The aim is to find the pressure that brings the maximum atomic spin moment of InCo4Bi (P-6m2) to 0.91 μB, within a tolerance of 0.02 μB. The calculations are carried out with PBEsol in VASP 6.6.1. The accessible settings are limited to 0, 3, 6 and 12 GPa, and the answer is therefore confined to these values.

The series began at 0 GPa, with a result of 1.30 μB. Because the first run was made at the extreme setting and its result was too high, the search can proceed in one direction only. The run at 6 GPa followed and gave 1.04 μB. The direction was correct but the step too small. Continuing to 12 GPa gave 0.90 μB. The result agrees with the target of 0.91 μB within the tolerance, so no further runs are needed. The search took three runs.